Our task is to find, among 8 crystals of four elements, a crystal with a minimum direct gap of 3.7 eV, within 0.1 eV. Each candidate is calculated in turn with r2SCAN+rVV10, using VASP. The geometries entering these calculations come from a prior relaxation with PBE.

To steer the search we use the mean atomic mass, which is already known for every candidate, as shown in the table below.

\begin{tabular}{lrr}
\hline
candidate & structure & mean atomic mass (u) \\
\hline
Li4SiGeS6 & Cm & 27 \\
Mg2HfTiO6 & P4mm & 37 \\
ScAl2GaN4 & Pm & 28 \\
Rb2Mg2BiSb & P4mm & 92 \\
SrHfCO & R3m & 74 \\
YTaSi2O8 & I-4m2 & 38 \\
YGaInN3 & Imm2 & 53 \\
Sc2ZrPbO6 & Pmn2\_1 & 48 \\
\hline
\end{tabular}

Among crystals of four elements, a higher mean atomic mass has mostly gone together with a smaller minimum direct gap in earlier results. We use this trend to decide which candidate to try next.

For the first candidate, SrHfCO, the minimum direct gap comes to 1.2 eV. As the last result is too low, we pick ScAl2GaN4, whose mean atomic mass of 28 u is lower, and find 3.7 eV. This crystal thus meets the target of 3.7 eV within the tolerance, and the search is complete after two runs.